Using ABINIT 10.8.3 with PBE, we calculate the band gap of 9 crystals of space group R3 one at a time, until one reaches 2.1 eV within 0.1 eV.

From earlier calculations, the mean nearest-neighbour distance of every candidate is already known:

```json
[
  {"candidate": "Na2TaNbO6", "mean nearest-neighbour distance (Å)": 2.02},
  {"candidate": "Li2TiMoO6", "mean nearest-neighbour distance (Å)": 1.87},
  {"candidate": "Na2ZrMoO6", "mean nearest-neighbour distance (Å)": 2.04},
  {"candidate": "Mg2HfGeO6", "mean nearest-neighbour distance (Å)": 1.97},
  {"candidate": "K2BiSbO6", "mean nearest-neighbour distance (Å)": 2.17},
  {"candidate": "Li2ZrMoO6", "mean nearest-neighbour distance (Å)": 1.95},
  {"candidate": "ScIn3O6", "mean nearest-neighbour distance (Å)": 2.12},
  {"candidate": "Al4Pt3Rh", "mean nearest-neighbour distance (Å)": 2.58},
  {"candidate": "Li2HfMoO6", "mean nearest-neighbour distance (Å)": 1.95}
]
```

Guiding the search is a trend seen earlier in crystals of space group R3, whose members with a larger mean nearest-neighbour distance mostly show a smaller band gap.

First up is Na2TaNbO6: 2.8 eV. Too high. Moving to a larger mean nearest-neighbour distance, we try K2BiSbO6 (2.17 Å) and get 1.5 eV. A straight line through the last two results puts the target at a mean nearest-neighbour distance of about 2.10 Å. Of the candidates left, ScIn3O6 comes nearest with 2.12 Å, and it gives 2.0 eV. That matches the target of 2.1 eV, and the search among crystals stops here.